Which biaxial strain in the (001) plane gives Ti3Au (Pm-3n) a density of states near the Fermi level of 0.924 states/eV per atom, within 0.003 states/eV per atom? Runs with PBEsol in VASP settle it. Calculations are limited to the settings -2, -1, 0, +1 and +2 %.

A first calculation at 0 % yields 0.940 states/eV per atom. The value exceeds the target. To find the direction, a second run is made at +1 %. It gives 0.967 states/eV per atom. A straight line through the last two runs reaches the target near -0.6 %. The nearest available setting is -1 %, which gives 0.924 states/eV per atom. The result is close enough to 0.924 states/eV per atom, and the search ends here.